The question here is at which share of Hg replaced by Mg the density of Hg2GeSe4 (I-4) reaches 5.97 g/cm³, within 0.10 g/cm³. It is answered with PBE calculations in VASP. Calculations for this entry are available only at 0, 25, 50, 75 and 100 %.

At 75 %, the starting point, the calculation yields 4.57 g/cm³. The value is too low so far, and with a single data point the direction is not yet known. The second run, at 50 %, comes out at 5.28 g/cm³.

Taking a straight line through the previous two runs, the target falls at about 26 %, and the closest setting that can be used, 25 %, produces 5.96 g/cm³. This result lies within the tolerance, and the search ends.

Below, the same runs are set out one per row, following the order in which they were made.

```
share replaced (%)  density (g/cm³)
75                             4.57
50                             5.28
25                             5.96
```